The question addressed by these PBEsol calculations in GPAW 26.7.0 is at which biaxial strain in the (001) plane the band gap of WMo2TeO12 (Cm) equals 0.87 eV, within a tolerance of 0.01 eV. Only the settings -1.5, -1, -0.5 and 0 % were available for the runs.

We start at 0 %, where the calculation yields 0.78 eV. The opening run sat at one end of the available settings, and the value it produced was too low. The remaining candidates all lie on one side, so −0.5 % comes next. Its result is 0.87 eV. Since this falls within the tolerance, the search is finished.